This section identifies a crystal among 11 cadmium-doped crystals whose maximum gap near the Fermi level equals 3.174 eV within 0.100 eV. Each candidate is calculated in turn with r2SCAN in the unnamed plane-wave code. For each candidate, the distance to the site's neighbours is known from earlier calculations, as the following table shows.

```
candidate,crystal structure,defect,mean distance to neighbours (Å)
ZnAg2I4,Pmn2_1,"Cd-doped, cell of 28 atoms",2.8127
Cu2HgSiTe4,I-42m,"Cd-doped, cell of 40 atoms",2.8414
Al6GaP7,Cm,"Cd-doped, cell of 42 atoms",2.5244
AlAgHg2S4,I-42m,"Cd-doped, cell of 40 atoms",2.5754
GaInAs2,R3m,"Cd-doped, cell of 28 atoms",2.6403
ScAl2GaN4,Pm,"Cd-doped, cell of 32 atoms",2.1795
ZnAg2SiO4,Pc,"Cd-doped, cell of 32 atoms",2.1594
AlBiO3,R3c,"Cd-doped, cell of 40 atoms",2.4073
Cu2ZnSnSe4,I-4,"Cd-doped, cell of 32 atoms",2.6199
Li2O,antifluorite,"Cd-doped, cell of 48 atoms",2.2898
Cu2SiS3,Cmc2_1,"Cd-doped, cell of 36 atoms",2.5257
```

The choice of candidates follows a trend seen in earlier results for cadmium-doped crystals. In these, a larger distance to the site's neighbours usually comes with a smaller maximum gap near the Fermi level. The search begins with Cd-doped ZnAg2I4, which yields 2.516 eV. A smaller distance to the site's neighbours should raise the result, so we calculate Cd-doped GaInAs2, with 2.6403 Å, and find 0.242 eV. Cd-doped GaInAs2 departs from the expected trend and moves the value away from the target. Other factors than the distance to the site's neighbours play a role, and the search continues. To bring the value up, we move to Cd-doped ScAl2GaN4, which has a smaller distance to the site's neighbours (2.1795 Å). Its result is 3.176 eV. This crystal is therefore the one we look for, and the search ends.